Which of 15 crystals of space group Pm has a volume per atom of 18.6 Å³, within 0.4 Å³? To answer this, the volume per atom is computed for each candidate in turn, with rev-vdW-DF2 in VASP. The following table gives the known mean atomic mass of every candidate.

| candidate | mean atomic mass (u) |
|---|---|
| VInP2Cl2 | 50 |
| BiSb3Se5S | 100 |
| Sn2Pb2Te3Se | 139 |
| Sn4TeSeS2 | 93 |
| Ge8TeSe5S2 | 73 |
| W4Te7Se | 142 |
| Zr2Sn2Se3S5 | 68 |
| TiSn3S8 | 55 |
| TiSnTe2Se2 | 97 |
| B2PN | 17 |
| Sn8Te2Se3S3 | 96 |
| TiTeSe2 | 83 |
| Ge3SnTeSeS2 | 76 |
| Re2W2Te7Se | 143 |
| Nb3Pt3Si2GeSn | 111 |

Earlier results for crystals of space group Pm show that a higher mean atomic mass mostly goes with a larger volume per atom. This tendency guided the choice of candidates.

The search begins with Sn4TeSeS2, which gives 27.4 Å³.

The result lies above the target, so B2PN, whose mean atomic mass is lower at 17 u, is calculated next. It yields 12.3 Å³.

The straight line through the two latest results indicates a mean atomic mass of about 49 u. Among those left, VInP2Cl2, at 50 u, is nearest. It yields 21.0 Å³.

The search ended without a result. On the evidence of the computed values and the rule that guided the selection, the sought crystal would have a mean atomic mass between 17 u and 50 u, but none of the remaining untried candidates falls within that range. The closest value obtained was that of VInP2Cl2, at 21.0 Å³.